**Tuning the band gap of GeSnSe2 (Pm) through the strain along [010] under uniaxial stress**

To find the strain along [010] under uniaxial stress for which the band gap of GeSnSe2 (Pm) equals 0.857 eV within 0.008 eV, we run a series of r2SCAN+rVV10 calculations in VASP 6.6.1. Runs can be carried out at -1.5, -0.75, 0, +0.75 and +1.5 % but not in between or beyond these settings.

At -0.75 %, the starting point, the result is 0.836 eV.

The value is below the target. One run alone cannot tell us the direction, so we try 0 % next and obtain 0.877 eV. Between -0.75 % and 0 %, which sit next to each other among the available settings, the result crosses the target of 0.857 eV. Neither one falls within the tolerance, though, so the search stops without a match. 0 % comes closest with 0.877 eV, and a straight line between the two would hit the target near -0.37 %.